Among 12 films that contain zinc, we search for one whose electron affinity is 1.683 eV within 0.070 eV. The candidates are calculated one by one with r2SCAN, using the unnamed code. Earlier calculations provide the band gap of every candidate, as summarized in the following table.

| candidate | crystal structure | film | band gap (eV) |
|---|---|---|---|
| Zn7Al7Sb2P5S7(11-20) | – | 13 Å, Sb at the surface | 1.91 |
| Mg3ZnO4(11-20) | R-3m | 6.0 Å | 2.02 |
| ZnBe3Te2S2(11-20) | R3m | 7.7 Å | 2.58 |
| Zn2BeSe2S(11-20) | P3m1 | 9.5 Å | 2.81 |
| Mg3Zn2CdO6(10-10) | P31m | 5.0 Å | 2.55 |
| Mg4ZnO5(010) | Immm | 8.4 Å | 3.40 |
| ZnGeO3(100) | Pnma | 5.1 Å | 2.00 |
| Mg2ZnSe2S(100) | Cmc2_1 | 6.2 Å | 3.14 |
| MgZn2O3(010) | Imm2 | 14.7 Å | 2.11 |
| ZnSnO3(001) | C2/m | 5.9 Å | 2.49 |
| ZnO(10-10) | wurtzite | 11.4 Å | 1.29 |
| ZnP2(100) | Pna2_1 | 9.2 Å | 1.55 |

In films that contain zinc, as earlier results show, the electron affinity mostly decreases as the band gap becomes larger. This served as our guide in the search. For ZnO(10-10), the first candidate, the calculated electron affinity is 4.583 eV. The result is above the target. We therefore pick Mg2ZnSe2S(100), whose band gap is larger at 3.14 eV, and obtain 2.888 eV. To bring the value down, we take Mg4ZnO5(010), which has a larger band gap (3.40 eV). This gives 1.694 eV. This is the crystal we were looking for, so the search ends here.